Among 10 crystals of three elements, find one with a maximum zone-centre phonon frequency without LO shift of 456 cm⁻¹ to within 20 cm⁻¹. Each candidate needs its own MACE-MPA-0 calculation in MACE 0.3.16. From earlier calculations we have the volume per atom of all candidates. The table lists them.

| candidate | structure | volume per atom (Å³) |
|---|---|---|
| Al5NiW2 | P4/mmm | 14.258 |
| Ta2Nb4C3 | Cm | 13.969 |
| ZrHfN2 | P4/mmm | 11.940 |
| YTaO4 | Cmmm | 13.592 |
| CsCuCl2 | P4/nmm | 28.745 |
| Nb3PtSi4 | Pm | 15.211 |
| Sc2PBr3 | P4/mmm | 25.596 |
| Mg6ZnSe7 | R-3m | 20.607 |
| VMn2Al | Heusler | 12.167 |
| CoNiSn4 | P4/mmm | 20.212 |

Earlier work on crystals of three elements helps here. In those crystals, the maximum zone-centre phonon frequency without LO shift mostly falls as the volume per atom rises. So we pick candidates accordingly.

First up is CoNiSn4, with a result of 190 cm⁻¹. The result is below the target. We move to ZrHfN2, with a smaller volume per atom of 11.940 Å³. Its result is 455 cm⁻¹. So this crystal is the one sought. We stop here.